The target is a longitudinal speed of sound of 6.66 km/s, with a tolerance of 0.10 km/s. The candidates are 14 crystals of space group Cm. The longitudinal speed of sound comes from PET-OMat-S calculations in UPET, one crystal at a time.

Each candidate is listed below with its mean atomic mass, which is already known.

\begin{tabular}{lr}
\hline
candidate & mean atomic mass (u) \\
\hline
Al2GaAsP2 & 43.4 \\
Co3NiRuSi10 & 41.2 \\
YAlIn2N4 & 50.2 \\
HfNbAs4 & 95.2 \\
Ga5InAs2P4 & 61.4 \\
GaIn5As6 & 91.1 \\
AlGa3InAs4P & 68.2 \\
Ta2NbWMo2C3N3 & 75.7 \\
Si3Ge2Sn & 58.0 \\
AlIn6Sb2As5 & 95.3 \\
Al6SbAs5 & 54.9 \\
Ni3Sn2Bi2 & 118.8 \\
ZrHf5CN5 & 88.8 \\
Ti3CrCN3 & 31.2 \\
\hline
\end{tabular}

For crystals of space group Cm, the longitudinal speed of sound mostly falls as the mean atomic mass rises. Earlier results show this. The choice of the next candidate follows it.

The search starts with Ga5InAs2P4. The result is 5.17 km/s. This is too low. A crystal with a lower mean atomic mass is next: Ti3CrCN3, with 31.2 u. It gives 9.22 km/s. The last two points, joined by a straight line, reach the target near a mean atomic mass of 50.3 u. YAlIn2N4 is the nearest candidate left (50.2 u). It gives 5.95 km/s. A straight line through the last two results puts the target at a mean atomic mass of about 46.1 u. Of the candidates left, Al2GaAsP2 comes nearest, with 43.4 u. It gives 6.32 km/s. By a straight line through the last two results, the target lies at a mean atomic mass of about 37.2 u. Among those not yet calculated, Co3NiRuSi10 is closest, with 41.2 u. Its result is 6.68 km/s. The target is met by Co3NiRuSi10, whose value is 6.68 km/s.